## Tuning TiVS4 (P-3m1) to a chosen mean nearest-neighbour distance by varying the biaxial strain in the (0001) plane

The question here is at which biaxial strain in the (0001) plane the mean nearest-neighbour distance of TiVS4 (P-3m1) reaches 2.3680 Å, within 0.0008 Å. We answer it with PBE+D3(BJ) calculations in VASP. Runs can be done at -2.4, -1.6, -0.8 and 0 %, but not at any setting in between or beyond.

At 0 %, the first result is 2.3735 Å.

Physics helps here: stretching a crystal usually moves its atoms apart. As the current value is too high, we move to -0.8 %. The result is 2.3683 Å. That meets the target of 2.3680 Å. The search is complete after two runs.